Setting the minimum direct gap of SiO2 (C222_1) by adjusting the strain along [100] under uniaxial stress

At what strain along [100] under uniaxial stress does SiO2 (C222_1) reach a minimum direct gap of 7.46 eV, to within 0.01 eV? Calculations with HSE06 in VASP answer this. Before these calculations, all structures had been relaxed using PBEsol. Any answer must be taken from the settings that can actually be run, which are -2, -1, 0, +1 and +2 %.

Starting at +2 %, the result is 7.35 eV. The first run used the setting at one end of the range, and its value came out too low. That leaves only the settings on one side, so 0 % is tried next. It gives 7.41 eV. On a straight line through the two most recent points, the target would be met at about -1.7 %. The closest available setting, -2 %, gives 7.46 eV. That is close enough to the target of 7.46 eV, and the search stops after three runs.